# Matching a volume per atom within crystals of space group Pmm2

The goal is to find, among 10 crystals of space group Pmm2, one with a volume per atom of 14.1 Å³ ± 0.2 Å³. Each candidate is calculated with PET-OMat-S in UPET.

For all candidates, the mean atomic mass is known in advance:

```
candidate,mean atomic mass (u)
ZrHf2GeO8,54.07
Hf3Nb5N8,69.50
Zr2HfMoO8,48.74
TaNb3P4,72.95
BaSrAl2Pt2,111.51
Hf3Ti2Ta3Si8,87.42
Al2Ni3Ag3,69.21
Cu2AgRh,84.47
Zn6B2C3O3,35.57
CrNiAs,61.87
```

In earlier results for crystals of space group Pmm2, the volume per atom is mostly larger where the mean atomic mass is higher. The search relies on this within these crystals.

Starting with CrNiAs, we obtain a volume per atom of 13.5 Å³. The result is below the target. We move to a higher mean atomic mass and try Al2Ni3Ag3 (69.21 u), which gives 14.1 Å³. The search therefore ends here, with this crystal as the one sought.